Among 11 crystals that contain antimony, a crystal with a volume per atom of 20.9 Å³ within 0.2 Å³ is sought. The candidates are calculated one after another with PBEsol+D3 in SIESTA. Each candidate's mean atomic mass, already known, is given in the table below.

\begin{tabular}{lr}
\hline
candidate & mean atomic mass (u) \\
\hline
Ga6Sb2As3P (Pmm2) & 76.47 \\
Sr2Sb2S3O2 (C2/m) & 60.77 \\
AlGa3Sb4 (P-4m2) & 90.40 \\
Sb4SeS5 (Cm) & 72.63 \\
Al2SbAs (P3m1) & 62.66 \\
BiSbTe3 (R3m) & 142.71 \\
GaSbTeSe2 (R3m) & 95.41 \\
Ga5Sb4As (I-4) & 91.06 \\
GaInSbP (I-4m2) & 84.32 \\
InSbSe3 (R3m) & 94.70 \\
Sb2Se3 (R-3m) & 96.09 \\
\hline
\end{tabular}

For crystals that contain antimony, it is known from earlier results that the volume per atom is mostly larger where the mean atomic mass is higher. This relation served as a guide in the search. The search is begun with BiSbTe3, giving 32.2 Å³. The value is too high, and Al2SbAs, having a lower mean atomic mass of 62.66 u, is therefore examined. It gives 26.0 Å³. To lower the result, a crystal with a lower mean atomic mass is selected: Sr2Sb2S3O2 (60.77 u). Its calculation yields 20.9 Å³. This crystal meets the target within the tolerance and is thus the one being looked for.